Screening films that contain gallium for a desired electron affinity

Among 12 films that contain gallium, a crystal is sought whose electron affinity is 4.98 eV, within 0.06 eV. Each candidate is calculated in turn with PBE, using SIESTA 5.4.2. Structural relaxation had been carried out earlier with PBEsol, not with the method of these calculations. For each candidate, previous calculations provide the band gap, as shown below.

| candidate | crystal structure | film | band gap (eV) |
|---|---|---|---|
| GaIn2Sb3(11-20) | P3m1 | 9.0 Å | 0.77 |
| GaInSbAs(11-20) | P3m1 | 8.6 Å | 1.21 |
| Al2Ga3AsP4(010) | Cm | 5.8 Å | 0.38 |
| GaAlAs2(11-20) | – | 8 Å, As at the surface | 1.12 |
| Sc3Ga2N5(110) | I4/mmm | 4.4 Å | 0.56 |
| GaIn2P3(100) | I-4m2 | 6.1 Å | 0.41 |
| AlGaAsP(010) | Pmc2_1 | 6.8 Å | 1.21 |
| Ga3As2P(11-20) | P3m1 | 3.9 Å | 1.72 |
| AlGaIn2As4(010) | Cm | 4.2 Å | 1.71 |
| Ga4InAs2P3(11-20) | R3m | 4.0 Å | 1.78 |
| GaInS3(11-20) | R3c | 6.4 Å | 1.15 |
| AlGa2P3(100) | Imm2 | 5.8 Å | 0.41 |

For films that contain gallium, previous results indicate that the electron affinity is mostly smaller where the band gap is larger. Candidates are chosen accordingly.

1. For the first candidate, Sc3Ga2N5(110), the electron affinity is found to be 3.07 eV.
2. As the value is below the target, GaIn2P3(100) is tried next, having a smaller band gap (0.41 eV). It yields 4.67 eV.
3. By a linear estimate from the last two results, the target corresponds to a band gap of about 0.38 eV. The nearest remaining candidate is Al2Ga3AsP4(010), at 0.38 eV. It gives 4.96 eV.

With the target at 4.98 eV, this result is close enough, and the search concludes with this crystal.